**Locating a target value of minimum direct gap among crystals that contain iron**

Which of 10 crystals that contain iron has a minimum direct gap of 0.943 eV within 0.020 eV? To answer this, candidates were calculated one after another using LDA as implemented in VASP 6.6.1. The mean nearest-neighbour distance of each candidate, as known from earlier calculations, is listed in the table below.

| candidate | structure | mean nearest-neighbour distance (Å) |
|---|---|---|
| FeRuSe4 | P2/m | 2.348 |
| CeFe4P12 | Im-3 | 2.240 |
| Fe3RuC4 | R3 | 1.874 |
| FeAs2 | Pnnm | 2.314 |
| FeRuS4 | P2/m | 2.224 |
| FeAsS | P2_1/c | 2.211 |
| CaMgFeH6 | F-43m | 1.733 |
| Ba2FeI6 | Fm-3m | 2.812 |
| Sr2FeI6 | Fm-3m | 2.791 |
| FeSe2 | Pnnm | 2.313 |

Earlier results for crystals that contain iron show that those with a larger mean nearest-neighbour distance mostly have a smaller minimum direct gap, and this trend was used to guide the choice of candidates. For FeRuSe4, taken first, the result is 0.797 eV. This is too low, so a crystal with a smaller mean nearest-neighbour distance was chosen next: FeAsS, with a mean nearest-neighbour distance of 2.211 Å. It gives 0.939 eV. This crystal is therefore the one sought, and the search ends here.